Target: a band gap of 8.756 eV for MgF2 (rutile), within 0.004 eV, set by thickness of a film with (100) faces. Runs use HSE06@PBE in GPAW 26.7.0. Geometries come from a prior relaxation with PBEsol. Settings other than 4.6, 6.9, 9.3 and 11.6 Å are not available.

First run: 6.9 Å, with 8.696 eV. This is too low, and one run does not show which way to go, so a second run follows at 9.3 Å. It gives 8.741 eV. Not far enough yet. Continuing to 11.6 Å gives 8.759 eV. The target 8.756 eV is met within the tolerance, which ends the search after three runs.